# Finding the strain along [0001] under uniaxial stress at which GaAlP2 (P3m1) reaches a set volume per atom

We look for the strain along [0001] under uniaxial stress that brings the volume per atom of GaAlP2 (P3m1) to 19.687 Å³, within 0.030 Å³, calculating each setting with LDA in CP2K. The settings available for the runs are -1.5, 0, +1.5 and +3 %, and no others.

At 0 %, the first result is 19.870 Å³. So far the result is too high. We know that stretching a crystal usually gives it more volume, so the next run uses -1.5 %. It gives 19.685 Å³. This is within the tolerance, so the search ends here.